**EuScMn4P4 (P2/m): the strain along [010] under uniaxial stress that gives a chosen volume per atom**

The volume per atom of EuScMn4P4 (P2/m) is to be brought to 15.419 Å³, within 0.006 Å³, by choosing the strain along [010] under uniaxial stress. The calculations use VASP with PBEsol. Calculations can be done at 0, +0.8, +1.6 and +2.4 % and at no other setting.

Starting at 0 %, the result is 15.384 Å³. It is known that stretching a crystal usually gives it more volume. With the current value too low, the search continues at +1.6 %, which yields 15.461 Å³. By a linear estimate from the last two runs, the target lies at about +0.73 %. The next run is at +0.8 %, the nearest available setting, and gives 15.422 Å³. This agrees with 15.419 Å³ to within the tolerance, and the search is complete.